Which of 11 crystals of space group Pm that contain arsenic has a Young's modulus of 77.27 GPa, within 2.00 GPa? Candidates are calculated one after another with PET-MAD-S 1.6 in UPET.

The table lists the mean nearest-neighbour distance for each candidate, known from earlier calculations.

```
candidate,mean nearest-neighbour distance (Å)
Al12SbAs9P2,2.44
AlGaIn2SbAs3,2.54
Al4Sb2AsP,2.48
Al6SbAs2P3,2.41
AlGa2InSb2As2,2.55
In8Sb3As5,2.68
Ga4In4Sb7As,2.68
Al5InAs6,2.47
AlGa5As3P3,2.40
In3B5As8,2.13
GaIn5Sb3AsP2,2.61
```

In earlier results for crystals of space group Pm that contain arsenic, crystals whose mean nearest-neighbour distance is larger mostly had a lower Young's modulus. The search follows this rule within the family.

1. A first calculation, for GaIn5Sb3AsP2, yields 64.23 GPa.
2. The value is below the target. A candidate with a smaller mean nearest-neighbour distance, Al5InAs6 at 2.47 Å, gives 92.84 GPa.
3. Joining the two latest results by a straight line points to a mean nearest-neighbour distance of roughly 2.55 Å. AlGa2InSb2As2, with 2.55 Å, is nearest among those left and yields 76.97 GPa.

That value meets the target of 77.27 GPa, so this crystal is the one looked for.